### Finding the share of P replaced by As that gives NaPH6 (R-3m) a target lattice parameter a

At which share of P replaced by As does the lattice parameter a of NaPH6 (R-3m) come to 6.38 Å, within 0.01 Å? Calculations with PBE in GPAW answer the question. Runs exist only at the following settings: 0, 33.3, 66.7 and 100 %.

Starting at 100 %, the calculation gives 6.55 Å. A value that is too high at the outermost setting leaves only one direction open. The search therefore tries 66.7 % next and obtains 6.50 Å.

We keep the direction and extend the step to 33.3 %, which returns 6.45 Å. The direction is right but the step is too small. A run further on, at 0 %, gives 6.38 Å. The target, 6.38 Å, is reached within the tolerance, and the search stops.